Finding the strain along [11-20] under uniaxial stress that gives Cd2SeS (P3m1) a target volume per atom

The aim was a volume per atom of 27.03 Å³ for Cd2SeS (P3m1), to within 0.01 Å³, by adjusting the strain along [11-20] under uniaxial stress. The calculations used PET-MAD-S 1.6 in UPET. Please keep in mind that only 0, +0.5, +1 and +1.5 % can be computed. Intermediate settings are not accessible.

At +1.5 %, the calculation gives 27.14 Å³.

Because stretching a crystal usually gives it more volume, and the current value is too high, the appropriate next step is +1 %. The run there gives 27.10 Å³.

Drawing a straight line through the two most recent points puts the target near +0.12 %, so the next run is at 0 %, the closest setting available, and it yields 27.03 Å³.

This agrees with 27.03 Å³ within the tolerance, so no further runs are needed.

For completeness, the runs are listed here in the order in which they were done.

```json
[
  {"strain (%)": 1.5, "volume per atom (Å³)": 27.14},
  {"strain (%)": 1, "volume per atom (Å³)": 27.10},
  {"strain (%)": 0, "volume per atom (Å³)": 27.03}
]
```